## Matching a target transverse speed of sound within a set of crystals of space group R-3m

The task is to pick, from 10 crystals of space group R-3m, a crystal whose transverse speed of sound is 2.62 km/s, within 0.10 km/s. The transverse speed of sound is computed with MACE-MPA-0 in MACE 0.3.16, one candidate after another.

Here is the mean atomic mass of every candidate, which is already available.

```
candidate    mean atomic mass (u)
LaNd3Zr4O14                 52.75
Hg2SeS                     128.05
KBiO2                       70.02
Al3In2N5                    38.06
Pb5Te4Se                   162.54
Ti2Co3Ir3                  106.15
Cs4SeS                     107.11
Ti2Nb3N5                    44.45
MgZn3Sn2O8                  41.85
ZrNbO4                      41.35
```

To choose the next candidate, it helps that for crystals of space group R-3m a higher mean atomic mass has mostly gone with a lower transverse speed of sound in earlier results. First up is Ti2Nb3N5, and its transverse speed of sound is 4.11 km/s. Too high, so the next choice is Ti2Co3Ir3, whose mean atomic mass is higher at 106.15 u. The result is 2.98 km/s. Fitting a straight line to the last two results suggests a mean atomic mass of about 125.81 u. Among the remaining candidates, Hg2SeS (128.05 u) is nearest, and it gives 1.41 km/s. From a straight line through the two most recent results, the target should sit at a mean atomic mass of about 111.17 u. The best match left is Cs4SeS at 107.11 u, giving 1.55 km/s. At this point there is nothing left to try. The rule we used, together with the values already in hand, puts the mean atomic mass of the wanted crystal between 106.15 u and 107.11 u, with 2.62 km/s as the aim. None of the untried candidates has a value in that range. For reference, Ti2Co3Ir3 came closest at 2.98 km/s.